## Search over biaxial strain in the (100) plane for a target volume per atom in ZrAg5Sn2 (Pmm2)

The search described below seeks the biaxial strain in the (100) plane at which ZrAg5Sn2 (Pmm2) has a volume per atom of 18.953 Å³, within 0.040 Å³, with every run done with PBEsol in VASP. Runs are available at -2, -1, 0, +1 and +2 % and at no other settings, which means the setting in question can only be one of these.

Starting at 0 %, the calculation gives 18.828 Å³.

It is known that stretching a crystal usually gives it more volume. With the current value too low, this pointed the search toward +1 %, and the run there gave 19.035 Å³.

Although 18.953 Å³ falls between the results of the adjacent settings 0 % and +1 %, neither lies within the tolerance, so the search ends without a match. The best available setting is +1 %, giving 19.035 Å³, and interpolating linearly between the two results gives about +0.6 %.